### Tuning the lattice parameter a of HfPbSO2 (P4/mmm) by pressure

At which pressure does HfPbSO2 (P4/mmm) have a lattice parameter a of 4.087 Å? Tolerance 0.004 Å. Runs use r2SCAN in the unnamed code. The available settings are 0, 3, 6 and 12 GPa. Nothing in between can be run.

Run 1, at 0 GPa, gives 4.112 Å.

6 GPa is next, because pressure usually shortens the lattice parameters and the value so far is too high. It gives 4.068 Å.

By a straight line through the last two points, the target lies at about 3.4 GPa. The run at 3 GPa, the closest setting available, gives 4.089 Å.

Close enough to 4.087 Å. Search done after three runs.